## Finding a crystal with a target entropy at 298 K among crystals that contain mercury

Among 11 crystals that contain mercury, we look for one whose entropy at 298 K comes to 40.40 J/(K·mol of atoms), with a tolerance of 0.60 J/(K·mol of atoms). We compute the entropy at 298 K candidate by candidate, using PBEsol in Quantum ESPRESSO.

Each candidate's mean nearest-neighbour distance is known from earlier calculations. The values are as follows.

```
candidate	mean nearest-neighbour distance (Å)
Zn3HgS4 (P-43m)	2.354
HgCdSe2 (P-4m2)	2.643
CdHgO2 (R-3m)	2.056
CdHgS2 (P3m1)	2.534
Zr3Hg (Pm-3n)	2.840
HgCdTe2 (P3m1)	2.820
HgZnTe2 (P-4m2)	2.688
HgAl2Se4 (I-4)	2.439
Hf2Hg (I4/mmm)	3.019
LiHg (CsCl type)	2.824
BaHgO2 (R-3m)	2.140
```

To choose the next candidate, I rely on earlier results for crystals that contain mercury: those with a larger mean nearest-neighbour distance mostly have a higher entropy at 298 K.

The first candidate is HgCdTe2, and its entropy at 298 K is 50.70 J/(K·mol of atoms). Since the last value is too high, the next candidate is Zn3HgS4, with a smaller mean nearest-neighbour distance of 2.354 Å. We obtain 32.74 J/(K·mol of atoms). We fit a straight line to the last two results and obtain a mean nearest-neighbour distance of about 2.553 Å for the target. The closest remaining candidate, CdHgS2 with 2.534 Å, gives 40.22 J/(K·mol of atoms). The result falls within the tolerance, so this is the crystal the search is after.